Find the biaxial strain in the (110) plane at which MnFeCo6 (P4/mmm) has a strain normal to the plane of 0.8 %, within 0.1 %. The runs use SevenNet-0 in SevenNet. Runs are possible only at -1.6, -0.8, +0.8 and +1.6 %.

A first run at +1.6 % yields −1.1 %. The value is too low. We know that a crystal that is stretched in a plane usually gets thinner across it, so +0.8 % is the setting to try, and it yields −0.6 %. Drawing a straight line through the last two points puts the target near −1.44 %. We run the nearest setting, −1.6 %, and get 1.2 %. A linear estimate gives about −1.07 %. The nearest setting that can be run is −0.8 %. It gives 0.6 %. Result: no setting found. The neighbours −1.6 % and −0.8 % bracket 0.8 %, both outside the tolerance, and −0.8 % comes closer, at 0.6 %. Interpolating linearly, 0.8 % would be reached at about −1.07 %.